**Log: screening crystals of space group Pnnm by band gap**

Question for this entry: which of the 10 crystals of space group Pnnm reaches a band gap of 0.27 eV (within 0.04 eV)? Each candidate gets its own optB86b-vdW calculation in VASP 6.6.1. I used structures relaxed beforehand with PBEsol.

I list the known mean atomic mass of every candidate here:

| candidate | mean atomic mass (u) |
|---|---|
| LiAgS2 | 44.7 |
| LiCuS2 | 33.7 |
| InSe | 96.9 |
| MoSb2 | 113.2 |
| LiAuS2 | 67.0 |
| CaBr2 | 66.6 |
| InS | 73.4 |
| CdAg3 | 109.0 |
| WSb2 | 142.5 |
| PtGe2 | 113.4 |

For crystals of space group Pnnm, earlier results suggest that when the mean atomic mass is higher, the band gap is mostly smaller. That guides my next pick. I started with CdAg3 and got 0.00 eV. The result is below the target, so I picked InSe, with a lower mean atomic mass of 96.9 u. Result: 0.29 eV. Good enough: this crystal meets the target, and it took two runs.